**Search among films that contain cadmium for a target ionisation energy**

To find which of 14 films that contain cadmium has an ionisation energy of 8.345 eV within 0.100 eV, I calculated the candidates one by one with PBE in the unnamed plane-wave code.

From earlier calculations, I have the following values of band gap for the candidates.

```
candidate          crystal structure                     film  band gap (eV)
CdHg2Te2Se(11-20)               P3m1                    4.6 Å            1.5
MgCd2O3(11-20)                  P3m1                    8.7 Å            0.9
Zn2Cd3S5(010)                     Cm                    4.0 Å            2.3
CdHgTeS(11-20)                   R3m                    4.5 Å            1.5
Cd3H2F4(111)                       –   10 Å, H at the surface            2.2
Zn3CdO4(11-20)                  P3m1                    6.7 Å            1.1
CdF2(111)                          –   10 Å, F at the surface            3.1
In4CdAs4S(11-20)                 R3m                    8.7 Å            0.9
Cd4SeS3(11-20)                  P3m1                    8.5 Å            1.8
MgZnCdO3(11-20)                 P3m1                    7.8 Å            1.0
BeCdSn2P4(100)                   I-4                    5.7 Å            0.9
CdSO4(100)                    Pmn2_1                    9.9 Å            2.8
Cd3Br2F4(111)                      –  10 Å, Br at the surface            2.1
ScInCdO4(11-20)                  R3m                    7.0 Å            1.5
```

I picked the next candidate using a trend seen in earlier results for films that contain cadmium, where those with a larger band gap mostly also have a higher ionisation energy. For the first candidate, Cd4SeS3(11-20), the calculation gives 6.042 eV. The value is below the target. Moving to a larger band gap, I calculated CdF2(111), whose band gap is 3.1 eV, and found 8.281 eV. This crystal is therefore the one I was looking for.